## Which of the crystals of space group C2/m has the wanted mean nearest-neighbour distance?

Using VASP with PBE, we calculate the mean nearest-neighbour distance of 13 crystals of space group C2/m one at a time until one comes within 0.02 Å of 2.43 Å. Below we list the mean atomic mass, which is already available for all candidates.

| candidate | mean atomic mass (u) |
|---|---|
| Sc2Ge2O7 | 31.6 |
| Na2Al3AgO6 | 27.6 |
| Nb2WSnS8 | 62.1 |
| Y6ScGaN8 | 47.5 |
| CoRu | 80.0 |
| WN | 98.9 |
| Zn2CuSnO4 | 47.1 |
| Zr3Ti2N5 | 43.9 |
| Ca2ZrRuO6 | 36.8 |
| MnPtS2 | 78.5 |
| HfTiPt2S8 | 72.7 |
| Ba3Ti3O8 | 48.8 |
| Y9ScIn2N12 | 51.8 |

Earlier results for crystals of space group C2/m show that those with a higher mean atomic mass mostly have a larger mean nearest-neighbour distance, which helps guide the choice here.

1. We begin with Zr3Ti2N5, whose mean nearest-neighbour distance comes out as 2.19 Å.
2. The last result is too low, which points to a crystal with a higher mean atomic mass. For HfTiPt2S8, with 72.7 u, we get 2.44 Å.

That settles it: this is the crystal the search set out to find.